Here 14 crystals of space group P3m1 are searched for a formation energy of -0.499 eV/atom, within 0.050 eV/atom, with one candidate at a time calculated by PBE in ABINIT.

Listed below is the volume per atom of each candidate, taken from earlier calculations.

| candidate | volume per atom (Å³) |
|---|---|
| YScAlN3 | 11.5 |
| Al2AsP | 22.1 |
| Y2MgAu2Sn | 24.0 |
| YAlO3 | 12.6 |
| Al2PN | 15.3 |
| ZrHf2C2N | 12.5 |
| AlGaInP3 | 22.7 |
| Zn2Cd3HgSe6 | 27.8 |
| Al3PN2 | 13.5 |
| In4As3P | 28.8 |
| Hf2TiCN2 | 11.4 |
| In6SbAs2P3 | 29.2 |
| Ge3Sn | 27.0 |
| NaLi5Sb2 | 21.5 |

Earlier results for crystals of space group P3m1 show that those with a larger volume per atom mostly have a higher formation energy, which guides the choice among these candidates. For Al3PN2, the first candidate, the result is -0.837 eV/atom. That is too low, so a crystal with a larger volume per atom comes next: Al2PN, whose volume per atom is 15.3 Å³. It gives -0.682 eV/atom. Next, because the value is too low, comes NaLi5Sb2, whose volume per atom of 21.5 Å³ is larger. Its result is -0.589 eV/atom. Taking a straight line through the last two results, a volume per atom of about 27.5 Å³ should meet the target. This makes Zn2Cd3HgSe6, at 27.8 Å³, the next choice, and it gives -0.558 eV/atom. Since the result is too low, the next candidate has a larger volume per atom. This is In4As3P, at 28.8 Å³, and it gives -0.223 eV/atom. No crystal was found. According to the guiding rule and the values computed so far, the wanted structure should have a volume per atom between 27.8 Å³ and 28.8 Å³, but no untried candidate has a value in that range. The closest result was the -0.558 eV/atom obtained for Zn2Cd3HgSe6.